The question is which of 10 crystals that contain zinc reaches a longitudinal speed of sound of 5.520 km/s to within 0.200 km/s. Candidates are calculated one after another with MACE-MPA-0 in MACE.

The candidates with their known mean atomic mass are as follows.

| candidate | structure | mean atomic mass (u) |
|---|---|---|
| ZnSiP2 | P-4m2 | 38.85 |
| Zn4Bi3Sb | P-6m2 | 126.28 |
| Mg2ZnCdO4 | Cm | 36.30 |
| MgZn5O6 | Cm | 37.27 |
| Mg6ZnSe7 | R-3m | 54.57 |
| Zn2Al3GaO8 | Cm | 29.24 |
| MgSc4ZnO8 | F-43m | 28.39 |
| Li2ZnSnS4 | Pmn2_1 | 40.78 |
| ZnCoRuGe | F-43m | 74.50 |
| ScZnAu6 | Cm | 161.52 |

Earlier work on crystals that contain zinc shows that a higher mean atomic mass is mostly found together with a lower longitudinal speed of sound, and this is used to direct the search. The search starts with Zn2Al3GaO8, which gives 7.612 km/s. Too high. Moving to a higher mean atomic mass, the search takes ZnCoRuGe, whose mean atomic mass is 74.50 u, and obtains 5.402 km/s. This crystal meets the target of 5.520 km/s, which concludes the search after two runs.